At which biaxial strain in the (0001) plane does the density of VSi2 (P6_222) reach 4.680 g/cm³, within 0.010 g/cm³? Calculations with PBEsol in VASP 6.6.1 answer this. No setting other than 0, +1, +2 and +3 % can be run.

Starting at +2 %, we obtain 4.604 g/cm³. The value so far is too low. Since stretching a crystal usually lowers its density, the next setting is +1 %, which gives 4.681 g/cm³. The result is within tolerance, which ends the search after two runs. By interpolation, the value 4.680 g/cm³ itself lies at about +1.01 %.